We look for the volume per atom that brings the pressure of Mn (Pm-3m) to -7 GPa, allowing a deviation of 1 GPa. Each run uses RPBE in the unnamed plane-wave code. Calculations can only be carried out at the following settings: 11.718, 12.207, 12.695 and 13.671 Å³.

At 11.718 Å³, the first calculation gives 9 GPa. The value so far is too high. Since a smaller volume means a higher pressure, the next setting to try is 12.207 Å³, which gives 0 GPa. A straight line through the last two runs reaches the target at about 12.59 Å³. The nearest available setting is 12.695 Å³, which gives -7 GPa. No more runs are needed, since this result is within the tolerance of the target.